# Finding the biaxial strain in the (100) plane for a set maximum zone-centre phonon frequency without LO shift in CdSiAs2 (I-42d)

This entry finds the biaxial strain in the (100) plane at which the maximum zone-centre phonon frequency without LO shift of CdSiAs2 (I-42d) reaches 375 cm⁻¹, within 1 cm⁻¹. Calculations with PBEsol in the unnamed plane-wave code supply each value. Runs are possible at -1, 0, +1 and +2 % only.

Starting at 0 %, the calculation gives 380 cm⁻¹. This is above the target. One run does not show which way to move, so a second run follows at +2 %. It gives 370 cm⁻¹. A straight line through the last two runs reaches the target at about +1.0 %. The nearest available setting is +1 %, and it gives 375 cm⁻¹. The value falls within the tolerance of the target, which ends the search.

For reference, the table lists each run in the order in which it was performed.

| strain (%) | max. phonon at Γ, no LO shift (cm⁻¹) |
|---|---|
| 0 | 380 |
| 2 | 370 |
| 1 | 375 |